Which share of Ag replaced by Sb brings the mean nearest-neighbour distance of Ag (fcc) to 3.04 Å, give or take 0.02 Å? The answer comes from PBE calculations in SIESTA 5.4.2. No values are stored for settings other than 0, 25, 50, 75 and 100 %.

Starting at 0 % gives a value of 2.94 Å. A first run at the edge of the range gave a value that was too low. Because settings remain on one side only, 50 % is tried next. It gives 3.17 Å. A linear estimate from the previous two runs gives about 22 %. Next comes 25 %, the nearest available setting, with 3.05 Å. Since this lies within the tolerance of the target, no further runs are needed.